Runs with PBEsol in GPAW are used to locate the biaxial strain in the (110) plane at which the band gap of RbTiCuN2 (P-4m2) equals 0.87 eV, within 0.01 eV. Runs can be set up at -1.6, -0.8, 0, +0.8 and +1.6 %. Intermediate settings are not possible.

First run at +1.6 %: 0.67 eV. The starting setting was the end of the available range, and its value was too low. The search can move in one direction only. Next: 0 %, giving 0.80 eV. A straight line through the last two runs reaches the target at about -0.86 %. Nearest available setting -0.8 %: 0.87 eV. The target was 0.87 eV, and this result is within tolerance. Done.